Which of 14 crystals of space group I-4 has a formation energy of -1.483 eV/atom, within 0.100 eV/atom? The formation energy is calculated for one candidate at a time, with r2SCAN in the unnamed code. The following table lists the candidates with their mean atomic mass, known beforehand.

```
candidate   mean atomic mass (u)
HfGe5N8                     46.7
ZnCuAgGeS4                  54.7
Sc2TaBiO8                   50.7
BAsO4                       25.0
K2GaInS4                    48.9
TlCu2BSe4                   82.3
Al4GaN5                     24.8
Al2CdSe4                    68.9
Al2CuAgTe4                  92.0
CaMgAlAgS4                  40.9
Be2GeSnAs4                  63.6
SiSnPb2P4                   85.6
Ga2CuAgSe4                  78.3
ZrHfTi2O8                   41.1
```

Among crystals of space group I-4, a higher mean atomic mass mostly goes with a higher formation energy. This follows from earlier results and guides the search.

HfGe5N8 is the first candidate. It gives -0.310 eV/atom. The result is above the target. The next choice is Al4GaN5, with a lower mean atomic mass of 24.8 u. It gives -1.418 eV/atom. Al4GaN5 gives -1.418 eV/atom and meets the target. The search took two runs.